For ZnCdSn2O6 (R3) I look for the biaxial strain in the (10-10) plane that brings the band gap to 1.099 eV within 0.006 eV. The runs are PBEsol calculations done in VASP 6.6.1. The available settings are limited to 0, +1, +2 and +3 %. No other settings can be run.

Beginning with 0 %, I get 1.189 eV. I began at an extreme setting, and the value came out too high. That leaves the settings on a single side, and of these I take +1 % next. The result is 1.144 eV.

A straight line through the last two runs reaches the target at about +2.0 %. The nearest setting available is +2 %, which gives 1.095 eV. This meets the target of 1.099 eV within the tolerance, so no further run is needed.

Below, in order of execution, are all the runs covered in this entry.

| strain (%) | band gap (eV) |
|---|---|
| 0 | 1.189 |
| 1 | 1.144 |
| 2 | 1.095 |